Here the task was to find, among 12 crystals of space group Pm, a crystal with a minimum optical phonon frequency of 79.2 cm⁻¹ (tolerance 3.0 cm⁻¹). We worked through them one by one with PET-OMat-S calculations in UPET 0.3.1. Here is the bulk modulus for each candidate, as known from earlier calculations.

| candidate | bulk modulus (GPa) |
|---|---|
| W3MoSi7Ge | 206 |
| Al2AsP | 74 |
| HfTiSiGe | 137 |
| Ni8Si7Ge | 160 |
| Cu3AgAs4S4 | 61 |
| Mg2CdCoO4 | 109 |
| Si8GeC7 | 177 |
| ScInN2 | 177 |
| NiPtGe | 150 |
| NiPt2RuSi4 | 179 |
| PtRuSiGe | 176 |
| Ta2NbMoP4 | 170 |

For crystals of space group Pm, earlier results suggested that when the bulk modulus was higher, the minimum optical phonon frequency was mostly higher too. That steered the choice.

The search began with W3MoSi7Ge, at 133.0 cm⁻¹. It was too high, so we went for a crystal with a lower bulk modulus. That was HfTiSiGe, at 137 GPa, and it came out at 105.2 cm⁻¹. Going by a straight line through the two latest results, we wanted a bulk modulus near 72 GPa. That pointed to Al2AsP, with 74 GPa, which gave 68.8 cm⁻¹. From the last two results, a straight line gave about 92 GPa as the bulk modulus to aim for. Among the remaining crystals Mg2CdCoO4 was closest, at 109 GPa, and it gave 77.5 cm⁻¹. This was the crystal we wanted, so we stopped there.